### Locating the thickness of a film with (110) faces at which LiGaSe2 (I-42d) reaches a set band gap

The task is to find the thickness of a film with (110) faces that puts the band gap of LiGaSe2 (I-42d) at 2.298 eV, with a tolerance of 0.010 eV. We calculate with PBEsol, using GPAW 26.7.0. The available settings are 4.2, 6.2, 8.3 and 10.4 Å. There are no runs at any other setting.

Starting point: 6.2 Å, which gives 2.343 eV. That is too high, and one run does not tell us which way to go. So a second run at 10.4 Å: it gives 2.303 eV. That meets the target of 2.298 eV within the tolerance, which ends the search.